## Matching the density of NbWSe2S2 (P-6m2) to a target through the pressure

Question: which pressure gives NbWSe2S2 (P-6m2) a density of 7.248 g/cm³, to within 0.010 g/cm³? Runs with GPAW 26.7.0 at the PBE+D3(BJ) level settle it. The calculations are limited to 0, 0.5, 1, 1.5 and 2 GPa.

The first run, at 0 GPa, gives 7.207 g/cm³.

So far the result is too low, and pressure raises the density. The search therefore moves to 1 GPa, with 7.341 g/cm³.

From a straight line through the last two runs, the estimate is 0.31 GPa. The run at 0.5 GPa, nearest to it, gives 7.277 g/cm³.

Between the neighbouring settings 0 GPa and 0.5 GPa the result passes 7.248 g/cm³, but neither lies within tolerance. The best available is 0.5 GPa, giving 7.277 g/cm³. A linear estimate places the target at about 0.29 GPa.